To identify, among 9 crystals that contain sulfur, a crystal with a Grüneisen parameter of 1.30 to within 0.03, PBE calculations in VASP are carried out for one candidate after another.

From earlier work, the shear modulus is available for each of the candidates, and is collected in the following table.

```
candidate	structure	shear modulus (GPa)
Li2S	antifluorite	32.9
PdS	P4_2/mmc	21.1
CdS	zinc blende	17.4
BaS	rock salt	24.9
Na2S	antifluorite	18.1
SrS	rock salt	32.4
HgS	zinc blende	15.7
BeS	zinc blende	66.3
CaS	rock salt	39.8
```

For crystals that contain sulfur, previous results indicate that the Grüneisen parameter tends to be larger when the shear modulus is higher. This tendency informs which candidate is tried.

1. First in line is PdS, with a calculated Grüneisen parameter of 0.79.
2. To raise the result, a candidate with a higher shear modulus is needed, and Li2S (32.9 GPa) is calculated next, giving 1.28.

As the value lies within the tolerance of the target, this crystal is the one sought, found after two runs.